### Screening crystals that contain tantalum for a target maximum zone-centre phonon frequency without LO shift

Which of 15 crystals that contain tantalum has a maximum zone-centre phonon frequency without LO shift of 173 cm⁻¹, within 20 cm⁻¹? We calculate the maximum zone-centre phonon frequency without LO shift for one candidate at a time with PET-OMAD-S in UPET. The table lists the mean nearest-neighbour distance of each candidate from earlier calculations.

| candidate | mean nearest-neighbour distance (Å) |
|---|---|
| LuTaS2 (P-6m2) | 2.51 |
| YTaO4 (P2/c) | 1.97 |
| TaMoN (P4/nmm) | 2.18 |
| Zr3Ta2 (P3m1) | 3.01 |
| Ta3Al5 (Pmmm) | 2.73 |
| Ta4W5 (P-3m1) | 2.72 |
| Ta2Nb3P5 (R-3m) | 2.48 |
| TaGaNi2 (Heusler) | 2.56 |
| TaWMoN3 (P-6m2) | 2.17 |
| Ti2TaNbN4 (R3m) | 2.12 |
| TaMoCN (R3m) | 2.13 |
| TaGe2Pb (P-4m2) | 2.58 |
| HfTaC (R3m) | 2.20 |
| TiTaCu2 (Pmmm) | 2.67 |
| Hf2Ta2NbC5 (Imm2) | 2.23 |

In earlier results for crystals that contain tantalum, the mean nearest-neighbour distance and the maximum zone-centre phonon frequency without LO shift mostly move in opposite directions. A larger mean nearest-neighbour distance points to a lower maximum zone-centre phonon frequency without LO shift. This guides the search.

The search begins with YTaO4, which gives 799 cm⁻¹.

This is too high. So a crystal with a larger mean nearest-neighbour distance is next: Ta4W5, with 2.72 Å. It gives 194 cm⁻¹.

A linear estimate from the last two results gives a mean nearest-neighbour distance of about 2.75 Å. The closest remaining candidate is Ta3Al5, at 2.73 Å. The result is 357 cm⁻¹.

The result for Ta3Al5 does not follow the rule of thumb. So mean nearest-neighbour distance does not explain everything. The search continues. Since the value is too high, we pick a candidate with a larger mean nearest-neighbour distance. That is Zr3Ta2, at 3.01 Å, which yields 185 cm⁻¹.

This is the crystal the search looked for.